We have 12 crystals of space group P3m1, and we want to find one with a quasiparticle mass enhancement of 1.070, within 0.006. The quasiparticle mass enhancement is calculated with PBEsol+DMFT in w2dynamics 1.1.5 on the bands of Quantum ESPRESSO 7.5, one candidate at a time. The crystal structures used here were relaxed beforehand with a different method, r2SCAN. DMFT describes the paramagnet at 600 K.

Earlier calculations give us the maximum lasting d-shell moment of every candidate. These values are collected in the following table.

| candidate | max. lasting moment of a d shell (μB) |
|---|---|
| CuAuPdSn2 | 0.006 |
| ZrTaNb2N4 | 0.031 |
| NiAuSnSb | 0.054 |
| TiNbWC3 | 0.056 |
| In2NiAgAu | 0.116 |
| ZrNbWC3 | 0.000 |
| Ti2Ta2CN | 0.155 |
| HfNbWC3 | 0.045 |
| TiTaSi2C4 | 0.034 |
| HfTaNb2C2 | 0.068 |
| ZnCuS2 | 0.009 |
| TiWSiC3 | 0.091 |

Earlier calculations on crystals of space group P3m1 show a trend that guides our choice: crystals of this kind with a larger maximum lasting d-shell moment mostly have a larger quasiparticle mass enhancement.

1. We start with ZnCuS2, whose quasiparticle mass enhancement comes out as 1.002.
2. Too low. So the next pick has a larger maximum lasting d-shell moment. NiAuSnSb, with 0.054 μB, gives 1.107.
3. Joining the last two results with a straight line points to a maximum lasting d-shell moment near 0.038 μB. We choose TiTaSi2C4, whose maximum lasting d-shell moment of 0.034 μB is closest, and get 1.017.
4. A linear estimate from the last two results suggests a maximum lasting d-shell moment of about 0.046 μB. Among the crystals still left, HfNbWC3 is nearest, at 0.045 μB. Its result is 1.023.

Here the search stops without a result. If we follow the rule that guided it and look at the values gathered so far, the maximum lasting d-shell moment we are after should be between 0.045 μB and 0.054 μB. No untried candidate sits inside those bounds. Of all the crystals we computed in four runs, NiAuSnSb came closest, with a value of 1.107.